The question is which of these 14 crystals of space group P3m1 has a minimum direct gap of 1.12 eV, within 0.10 eV. The minimum direct gap is calculated with GLLB-SC in GPAW 26.7.0, one candidate at a time. All geometries come from an earlier relaxation with PBE. The following list gives the mean atomic mass of each candidate, known in advance.

| candidate | mean atomic mass (u) |
|---|---|
| MgCd2SeS2 | 65.37 |
| ZnBeSe2 | 58.08 |
| SiC | 20.05 |
| MgZn2Hg3S6 | 79.10 |
| AlB2P3 | 23.59 |
| Mg2Zn3Hg3S8 | 68.94 |
| ZnCd2Te3 | 112.17 |
| ZnBeO2 | 26.60 |
| BeCd2TeSe2 | 86.56 |
| MgZn2SeS2 | 49.69 |
| MgCd2TeSe2 | 89.11 |
| AlIn2P3 | 58.26 |
| ZnBeS2 | 34.63 |
| Mg2PCl | 28.76 |

For crystals of space group P3m1, earlier results link a higher mean atomic mass to a smaller minimum direct gap in most cases. This is used to pick the next candidate.

Starting with Mg2PCl, the calculated minimum direct gap is 3.80 eV. To bring the value down, the next candidate has a higher mean atomic mass: MgCd2TeSe2 (89.11 u). The result is 1.57 eV. A straight line through the last two results puts the target at a mean atomic mass of about 101.29 u. Of the remaining candidates, ZnCd2Te3 comes closest with 112.17 u, and it gives 1.15 eV. With this result inside the tolerance, the search is complete after three runs.